A hunt through crystals that contain beryllium for a given effective electron mass

The search covers 14 crystals that contain beryllium. The goal is an effective electron mass of 0.22 mₑ, within 0.02 mₑ. One by one, candidates get an r2SCAN calculation in the unnamed plane-wave code.

Past calculations have worked out the minimum direct gap for each of these crystals. The table below collects them.

| candidate | structure | minimum direct gap (eV) |
|---|---|---|
| BeAg2GeS4 | I-4 | 2.0 |
| BeAg2SnSe4 | I-4 | 0.9 |
| Be4CdSe2S3 | R3m | 2.6 |
| Na2BeSnS4 | I-4 | 2.9 |
| Zn3Be2SeS4 | I-4m2 | 3.3 |
| Zn3Be2Te3Se2 | R3m | 1.4 |
| BeCdSeS | Pmm2 | 2.0 |
| Zn4BeTe2Se3 | Imm2 | 1.8 |
| ZnBeTe2 | Pmc2_1 | 2.3 |
| Be3CdO4 | I-42m | 3.8 |
| BeCd2Se2S | I-4m2 | 1.7 |
| BeCd5Se3S3 | P3m1 | 1.1 |
| La2BeSb2S | P-6m2 | 0.8 |
| BeCd2Se3 | P3m1 | 1.4 |

A rule of thumb guides the next pick. In earlier results for crystals that contain beryllium, those with a larger minimum direct gap mostly have a larger effective electron mass.

The first candidate is Be3CdO4. Its effective electron mass comes out at 0.39 mₑ. To bring the value down, we need a smaller minimum direct gap. Na2BeSnS4 has 2.9 eV and gives 0.41 mₑ. The rule of thumb fails for Na2BeSnS4. Its result lies further off. Clearly the minimum direct gap is not the only factor, so the search goes on. To bring the value down, we need a smaller minimum direct gap. BeCd2Se2S has 1.7 eV and gives 0.17 mₑ. Fitting a straight line to the last two results gives a minimum direct gap of about 1.9 eV. So Zn4BeTe2Se3 is next, at 1.8 eV. Its result is 0.15 mₑ. The result for Zn4BeTe2Se3 moved away from the target, against the rule of thumb. So the minimum direct gap is not all that counts. The search goes on. To bring the value up, we need a larger minimum direct gap. ZnBeTe2 has 2.3 eV and gives 0.32 mₑ. That is too high. So the next crystal should have a smaller minimum direct gap. We pick BeAg2GeS4, with 2.0 eV. It gives 0.24 mₑ. The result is within the tolerance of the target value. This crystal is the answer.